For Zr3GeO8 (I-42m), we look for the share of Zr replaced by Sn at which the formation energy comes to −2.17 eV/atom, allowing 0.07 eV/atom either way. We use PBEsol in VASP 6.6.1 for each calculation. The available settings are 0, 33.3, 66.7 and 100 %, and runs can only be done at these values.

For a start, we try 0 %, which gives −3.13 eV/atom. Here is what we know so far: the first run used the end of the range, and its value is too low. The remaining settings all lie on one side of it. Trying 66.7 % next, we get −2.14 eV/atom. We have hit the target of −2.17 eV/atom closely enough, so no more runs are needed. In total the search took two runs. Interpolating between the runs, the value would be exactly −2.17 eV/atom at about 64.7 %.